The task is to find, among 11 films that contain bismuth, one with a minimum direct gap of 1.1 eV to within 0.1 eV. I run PBEsol in VASP 6.6.1 for one candidate after another. I list below the known mean nearest-neighbour distance of the candidates, as obtained in earlier calculations.

```
candidate          crystal structure                    film  mean nearest-neighbour distance (Å)
Sc2BiSeBrO3(101)                   –  7 Å, Se at the surface                               2.1345
Li9BiSb2(001)                   Immm                  13.9 Å                               2.7527
Na3BiO4(010)                    P2/c                  13.4 Å                               2.1889
CdBiS2Br(010)                   C2/m                   4.0 Å                               2.5736
BiAs(11-20)                      R3m                  16.7 Å                               2.7750
Ga2InBiSb2(11-20)               P3m1                   8.9 Å                               2.6892
CdBiS2Cl(001)                   Pnma                   6.3 Å                               2.5995
BiSb3Te6(010)                     Cm                   8.5 Å                               2.8369
BiSb(11-20)                      R3m                   6.7 Å                               2.8592
Li2ScBiS4(010)                  C2/m                   7.6 Å                               2.4251
BiSbTe2Se(010)                    Cm                   6.4 Å                               2.7928
```

The choice follows what earlier results show for films that contain bismuth, namely that the minimum direct gap tends to fall as the mean nearest-neighbour distance rises.

The first candidate is Li2ScBiS4(010), with a minimum direct gap of 2.3 eV.

That is too high, so I take a crystal with a larger mean nearest-neighbour distance next: Li9BiSb2(001), whose mean nearest-neighbour distance is 2.7527 Å. It gives 0.8 eV.

Drawing a straight line through the last two points, I expect the target near a mean nearest-neighbour distance of 2.6872 Å. I take Ga2InBiSb2(11-20), at 2.6892 Å the nearest one left, and get 0.6 eV.

With Ga2InBiSb2(11-20) the result went the wrong way, which shows that the mean nearest-neighbour distance is not the only factor. I carry on. Since the value is too low, CdBiS2Br(010) is calculated next, its mean nearest-neighbour distance (2.5736 Å) being smaller. The result is 2.3 eV.

From the last two results, a linear estimate puts the target at a mean nearest-neighbour distance of about 2.6552 Å. Among the remaining crystals, CdBiS2Cl(001) is closest with 2.5995 Å. It gives 1.1 eV.

This is the crystal I was looking for, so the search ends here.